The aim is to find the share of Ba replaced by Sr at which Ba5Ta2Nb2O15 (P-3m1) has a density of 6.78 g/cm³, within 0.04 g/cm³. The density is calculated with r2SCAN in the unnamed plane-wave code. The available settings are restricted to 0, 40, 60, 80 and 100 %.

The search starts at 100 %, which gives 6.36 g/cm³.

Because the starting setting lies at the edge of the range and its result is too low, the remaining settings all lie on one side. Of these, 60 % is run next and yields 6.66 g/cm³.

By a linear estimate through the last two points, the target lies at about 44 %. The next run uses 40 % and yields 6.80 g/cm³.

With this result inside the tolerance of the target, the search is complete.

For reference, the runs described above are listed below in order of execution.

```
share replaced (%)  density (g/cm³)
100                            6.36
60                             6.66
40                             6.80
```